The thickness of a film with (0001) faces at which the minimum direct gap of Na3Sb (P6_3/mmc) comes to 0.587 eV, within 0.005 eV, is sought. Calculations were performed with WC in FLEUR. The crystal structures had been relaxed with PBEsol before these calculations. No settings other than 4.7, 9.5, 14.2 and 18.9 Å were considered in the calculations.

The search is started at 18.9 Å, where 0.559 eV is obtained. The extreme setting used first gave too low a value. Consequently, only the settings on one side were left to be tried, and the run with 9.5 Å followed, yielding 0.645 eV. With the target between the values at 9.5 Å and 18.9 Å, 14.2 Å is chosen next, giving 0.587 eV. The target 0.587 eV is thereby reached within the tolerance, and no further runs were made.